The aim is to find, among 9 crystals of three elements, one with a minimum direct gap of 1.9 eV (tolerance 0.2 eV). Each candidate is calculated in turn with HSE06@PBE in GPAW. The input structures are PBE+D3(BJ)-relaxed. Candidates with their known mean atomic mass:

```
candidate  structure  mean atomic mass (u)
InAuCl4         C2/m                 75.60
W2TeSe3       Pmc2_1                122.03
W2Se3S         P-3m1                106.11
ZnSnO3          C2/m                 46.42
LiH2N           Pccn                  5.74
MgCdCl4         C2/m                 46.42
CdB2I8         P-3m1                104.48
AuSO3         P2_1/m                 55.41
AlH3O3        P2_1/c                 11.14
```

In crystals of three elements, the mean atomic mass and minimum direct gap have mostly moved in opposite directions in earlier results: a higher mean atomic mass, a smaller minimum direct gap. That is used to pick the next candidate.

Starting with CdB2I8, the minimum direct gap comes out as 1.3 eV. Too low. Moving to a lower mean atomic mass, I ran InAuCl4 (mean atomic mass 75.60 u) and got 2.0 eV. That is close enough to 1.9 eV to be within the tolerance, so this crystal is the one sought.